### Adjustment of biaxial strain in the (0001) plane to reach a chosen minimum direct gap for MgCdSiGeO6 (R3)

For MgCdSiGeO6 (R3), the biaxial strain in the (0001) plane is sought at which the minimum direct gap comes to 4.994 eV, with a tolerance of 0.050 eV. Each run uses mBJ as implemented in VASP. Geometries were taken from a prior relaxation with r2SCAN. The available runs are restricted to the settings -3, -1.5, 0, +1.5 and +3 %.

The initial run is made at -3 % and gives 5.607 eV.

Because the initial run was made at the extreme setting and its value was too high, the search could continue in one direction only. At 0 % the value is 5.246 eV.

Drawing a straight line through the two most recent results gives about +2.1 % for the target. The run at +1.5 %, the nearest available setting, gives 4.990 eV.

With this result the target of 4.994 eV is met within the tolerance, and the search ends.